Choosing the share of Mg replaced by Ni to tune the mean nearest-neighbour distance of MgO (rock salt)

We searched for the share of Mg replaced by Ni that brings the mean nearest-neighbour distance of MgO (rock salt) to 2.0620 Å within 0.0020 Å, using PBEsol in VASP 6.6.1. No setting other than 0, 25, 50 and 100 % can be run.

A first calculation at 25 % yields 2.0856 Å. This exceeds the target, but a single run cannot show the direction. At 0 %, the second run yields 2.1048 Å. A straight line through the last two runs reaches the target near 56 %. The nearest available setting, 50 %, gives 2.0612 Å. The result is within tolerance, which ends the search after three runs.